Which of 8 crystals of space group Pmmm has a maximum atomic spin moment of 0.768 μB, within 0.080 μB? The maximum atomic spin moment is calculated with LDA in Quantum ESPRESSO 7.5, one candidate at a time. Before these calculations, the structures were relaxed with a different method, PBE.

The table below lists the density of states near the Fermi level for each candidate, taken from earlier calculations.

```
candidate	DOS within 0.2 eV of the Fermi level (states/eV per atom)
ZnFeNi2	0.719
Fe2CoAu	0.832
Ni3Pd	1.766
Ni3Pt	1.680
Co2NiPt	1.180
Co2NiPd	1.233
AlCo2Ni	1.312
MnZnNi2	0.472
```

Since earlier results for crystals of space group Pmmm show the maximum atomic spin moment mostly falling as the density of states near the Fermi level rises, we choose candidates with this in mind.

Starting with MnZnNi2, we find a maximum atomic spin moment of 3.226 μB. The result is above the target. The next candidate should have a higher density of states near the Fermi level, so we take Ni3Pt (1.680 states/eV per atom) and obtain 0.725 μB. That matches the target of 0.768 μB, and the search is complete.